Which of 12 films that contain oxygen has an ionisation energy of 9.605 eV, within 0.200 eV? Calculations in GPAW with HSE06@PBE answer this, one candidate after another. All structures had already been relaxed with PBEsol. This is a different method from the one used for the values.

Earlier calculations give the band gap of each candidate. The table lists them.

\begin{tabular}{lrrr}
\hline
candidate & crystal structure & film & band gap (eV) \\
\hline
GaBSO2(010) & Ima2 & 13.5 Å & 2.25 \\
Mg5Zn2O7(001) & C2/m & 13.2 Å & 3.70 \\
SiO2(100) & I4\_1/amd & 3.5 Å & 6.95 \\
Y2O3(0001) & R-3c & 12.5 Å & 3.67 \\
K2HgO2(110) & I4/mmm & 8.3 Å & 3.80 \\
RbTlO(100) & P4/nmm & 5.1 Å & 1.96 \\
LaTaSi2O8(100) & I-4m2 & 6.9 Å & 5.09 \\
Mg5Zn3Hg2O10(11-20) & – & 8 Å, Hg at the surface & 3.27 \\
Ba2CaB2O6(100) & C2/m & 12.6 Å & 4.49 \\
HfGeO4(001) & I4\_1/a & 7.8 Å & 5.55 \\
GeTe2O6(010) & P2\_1/c & 10.3 Å & 3.97 \\
ZnCdO2(100) & Pmn2\_1 & 5.1 Å & 2.55 \\
\hline
\end{tabular}

Earlier results for films that contain oxygen help here. In them, band gap and ionisation energy mostly increase together. The choice of candidate follows from this.

We start with ZnCdO2(100). The calculation gives 7.116 eV.

The value is too low. We therefore choose a crystal with a larger band gap. That crystal is Ba2CaB2O6(100), with 4.49 eV. It gives 5.318 eV.

Ba2CaB2O6(100) did not bring the value closer to the target. The rule of thumb fails in this case. So the band gap does not settle everything. We go on with the search. Since the result is too low, the next candidate has a larger band gap. It is SiO2(100), whose band gap is 6.95 eV. The calculation gives 9.469 eV.

This is within the tolerance of the target. This crystal is the one we were looking for.